The goal is a density of 10.187 g/cm³ for WSi2 (I4/mmm), with a tolerance of 0.040 g/cm³, and the setting we vary is the pressure. Each run is a PET-MAD-S 1.6 calculation in UPET. Runs exist for 0, 5, 10, 15 and 20 GPa. Those are the only settings we can pick from.

So first we try 0 GPa. That gives 9.966 g/cm³. The current value is too low. It is known that pressure raises the density. Following that, the next setting is 5 GPa, with a result of 10.203 g/cm³. This result is within the tolerance, which ends the search.